I wanted to know at which pressure the mean nearest-neighbour distance of CaCuSO (Pmmm) would come to 2.2398 Å, within 0.0040 Å. This was worked out with MACE-MPA-0 calculations in MACE 0.3.16. Calculations could be done only for the settings 0, 5, 10, 15 and 20 GPa, and no values between or beyond these were available.

The search began at 0 GPa, with a result of 2.2701 Å. At this point the value was too high. From physics, pressure usually brings the atoms closer together. Following this, 10 GPa was run next and gave 2.2228 Å. A straight line through the last two runs reached the target at about 6.4 GPa. The nearest available setting was 5 GPa, which gave 2.2424 Å. The result was within the tolerance, and the search ended here after three runs.